The search looks among 9 bismuth-doped crystals for one with a change in volume per atom of 4.87 %, within 0.20 %. Each candidate is calculated in turn with PBEsol in the unnamed code. For each candidate, the distance to the site's neighbours was calculated earlier. These values appear below.

```
candidate	crystal structure	defect	mean distance to neighbours (Å)
In4Sn3Pb	I-42m	Bi-doped, cell of 32 atoms	3.13
TaW5Mo2	Pm	Bi-doped, cell of 32 atoms	2.82
Si9Ge5	R3m	Bi-doped, cell of 42 atoms	2.69
Si4GeSnC4	I-4	Bi-doped, cell of 40 atoms	2.49
CdCuAgSiSe4	I-4	Bi-doped, cell of 32 atoms	2.84
Pb4TeSe3	Cmmm	Bi-doped, cell of 32 atoms	3.14
Sr2As	I4/mmm	Bi-doped, cell of 30 atoms	3.45
Hf2Ti5N7	C2/m	Bi-doped, cell of 28 atoms	2.34
TiW2CN2	P-6m2	Bi-doped, cell of 24 atoms	2.36
```

Earlier results for bismuth-doped crystals suggest a rule. A larger distance to the site's neighbours mostly comes with a smaller change in volume per atom. Candidates were chosen with this in mind.

The first calculation, for Bi-doped Si9Ge5, gives 1.53 %. The value is too low. The search moves to a smaller distance to the site's neighbours. Bi-doped Hf2Ti5N7, with 2.34 Å, gives 4.83 %. The crystal meets the condition. The search took two runs.